Which biaxial strain in the (010) plane brings the band gap of BaZrS3 (Pnma) to 2.697 eV, within 0.003 eV, can be answered with PBE0@PBE calculations in GPAW, and that is what was done here. The geometries used here come from an earlier relaxation with PBEsol. The choice is restricted to -3, -1.5, 0, +1.5 and +3 %, since those are the only settings at which runs can be made.

A first calculation at 0 % comes out at 2.666 eV. The value is below the target. With only one run there is no way to know which direction helps, so a second calculation at -1.5 % follows and yields 2.591 eV. Reversing direction after a step the wrong way, the run at +3 % gives 2.704 eV.

The target lies between the results at 0 % and +3 %, so the next run is at +1.5 %, in between, and it gives 2.696 eV. That is within the tolerance of the target, so the search stops here. An interpolation between the calculated points places exactly 2.697 eV at about +1.69 %.